At which pressure does the minimum direct gap of Sr2ZrPbO6 (Fm-3m) come to 2.98 eV, within 0.02 eV? Calculations with LDA in SIESTA answer this. Each crystal structure had first been relaxed with r2SCAN, and these calculations build on that. Runs are available only at the following settings: 0, 2.5, 5 and 7.5 GPa.

The first calculation is done at 2.5 GPa and comes out at 2.67 eV. The result falls short of the target. A second run at 5 GPa is needed to see which way to go, and it gives 2.83 eV.

A linear estimate based on the last two runs suggests 7.3 GPa. Since 7.5 GPa is the nearest setting available, that is where the next run goes. It gives 2.98 eV. This is close enough to 2.98 eV, so no further runs are needed.

The following table gathers every run described so far, listed in the order they were done.

| pressure (GPa) | minimum direct gap (eV) |
|---|---|
| 2.5 | 2.67 |
| 5 | 2.83 |
| 7.5 | 2.98 |